Worked example: which pressure yields the wanted density for Pd5Si3Ge2 (C2/m)

Exercise: find the pressure for which the density of Pd5Si3Ge2 (C2/m) equals 8.56 g/cm³ to within 0.02 g/cm³. We use PET-OMAD-S, as implemented in UPET. The calculations are limited to the settings 0, 2, 4 and 6 GPa.

Step 1: run at 0 GPa. The value is 8.22 g/cm³. Physics helps here: pressure raises the density. The current value is too low. So we move to 4 GPa. Its result is 8.45 g/cm³.

A linear estimate from the last two runs gives about 5.9 GPa. The nearest setting we can use is 6 GPa. There the value is 8.56 g/cm³. The value matches the target within the tolerance. The search is complete after three runs.